In this example we wanted to know at which pressure the minimum direct gap of GaSb (zinc blende) reached 0.483 eV, within 0.030 eV. We answered this with PBEsol calculations in ABINIT. We restricted ourselves to 2, 4, 6 and 8 GPa, because no calculations could be carried out at any other setting.

Our first run was at 2 GPa. It gave 0.254 eV. We had started at one end of the range, and the result there was already too low. Because no setting lay further out on that side, the search could only continue in the other direction. The next run used 4 GPa and returned 0.477 eV. That result fell within the tolerance of the target, and we ended the search after two runs.